At which biaxial strain in the (11-20) plane does the maximum zone-centre phonon frequency without LO shift of HgZnTe2 (R3m) come to 150.1 cm⁻¹, within 0.8 cm⁻¹? This question is answered here with PBE calculations in VASP 6.6.1. Only the settings 0, +1.2, +2.4 and +3.6 % were available for the runs.

I started with a run at 0 %, which gives 161.8 cm⁻¹. Run one used an end setting and came out too high. That leaves settings on one side only. Next is +2.4 %, which gives 151.6 cm⁻¹. Because the last step was in the right direction but too small, +3.6 % was tried next, further along, and it gives 147.7 cm⁻¹. Neither +2.4 % nor +3.6 % meets the tolerance, although the target of 150.1 cm⁻¹ lies between their results and the two settings are neighbours. The closest result is 151.6 cm⁻¹, from +2.4 %. Drawing a straight line between both results gives about +2.9 % for the target.